Question: which of these 16 crystals that contain arsenic reaches a shear modulus of 22.6 GPa, within 2.0 GPa? I answer it by calculating candidates one by one with PET-OMat-S in UPET 0.3.1. From earlier calculations, the candidates have the following mean nearest-neighbour distances.

\begin{tabular}{lr}
\hline
candidate & mean nearest-neighbour distance (Å) \\
\hline
Al3Ga3As2N4 (Pmm2) & 2.046 \\
Ga3In4Sb6As (R3m) & 2.722 \\
TaNb3Bi2As2 (Cm) & 2.687 \\
Al2AsP (P4/mmm) & 2.596 \\
Al2InAs2N (Imm2) & 2.276 \\
Hf3As2S3 (P-62m) & 2.586 \\
Al7Sb3AsP3 (P1) & 2.464 \\
Al2In5As3P4 (R3m) & 2.539 \\
In2BSb2As (P3m1) & 2.480 \\
Ga2InSbAs2 (Cm) & 2.554 \\
Ba2Ca3As2O2 (I4/mmm) & 2.721 \\
Al3SbAs2 (I-4m2) & 2.533 \\
Al2GaAsN2 (Imm2) & 2.026 \\
In7As6P (R3) & 2.647 \\
Ga4BiSbAsP (Cm) & 2.504 \\
In2B2SbAsN2 (R3m) & 1.873 \\
\hline
\end{tabular}

In earlier results for crystals that contain arsenic, the shear modulus is mostly lower when the mean nearest-neighbour distance is larger. This tells me which candidate to try.

1. I start with Al2AsP, whose shear modulus comes out as 45.6 GPa.
2. The result is above the target. Next I try Ga3In4Sb6As, whose mean nearest-neighbour distance is larger (2.722 Å), and obtain 21.5 GPa.

This crystal is the answer, and I need no further candidates.